This section asks which pressure gives CsPbBr3 (cubic perovskite) a minimum direct gap of 1.566 eV, within 0.020 eV, and answers it with PBEsol calculations in ABINIT 10.8.3. All structures used here had first been relaxed with PBE. Calculations can be done at 0, 0.5, 1 and 2 GPa and at no other setting.

The first value, obtained at 1 GPa, is 1.520 eV. With the value too low and the direction unknown after one run, the next run is at 0 GPa. It yields 1.693 eV. A straight line through the last two runs reaches the target at about 0.73 GPa. The nearest setting available is 0.5 GPa, which gives 1.605 eV. Both 0.5 GPa and 1 GPa miss 1.566 eV, although the target lies between their results and no setting exists between them. The best available choice is 0.5 GPa, which gives 1.605 eV. A linear estimate puts the crossing near 0.73 GPa.